Finding the biaxial strain in the (001) plane that gives AlGa2BP4 (Pm) the wanted mean nearest-neighbour distance

At what biaxial strain in the (001) plane does AlGa2BP4 (Pm) reach a mean nearest-neighbour distance of 2.1608 Å, within 0.0020 Å? To find out, I run calculations with PET-MAD-S 1.6 in UPET. Runs are possible only at the following settings: -4.5, -3, -1.5 and 0 %.

The first run, at 0 %, gives 2.1775 Å. So far the result is too high. It is known that stretching a crystal usually moves its atoms apart. That points to -1.5 % as the next setting, and it gives 2.1619 Å. That is close enough to the target of 2.1608 Å, and the search stops after two runs.